**Finding the isotropic strain that gives Al2Cu (I4/mcm) a target shortest interatomic distance**

The aim is to find the isotropic strain that brings the shortest interatomic distance of Al2Cu (I4/mcm) to 2.542 Å, with a tolerance of 0.001 Å. Runs were done with PBE in the unnamed plane-wave code. It should be kept in mind that calculations are possible at -3.49, 0, +4.31 and +4.43 % and at no other settings.

The first run, at 0 %, gives 2.437 Å. The value so far is too low. Since stretching the lattice lengthens the bonds, the next run uses +4.43 %, which gives 2.545 Å. The linear estimate based on the last two points is about +4.31 %. Since +4.31 % is the nearest setting that can be used, it was run next and yields 2.542 Å. This falls within the tolerance, so the search is complete after three runs.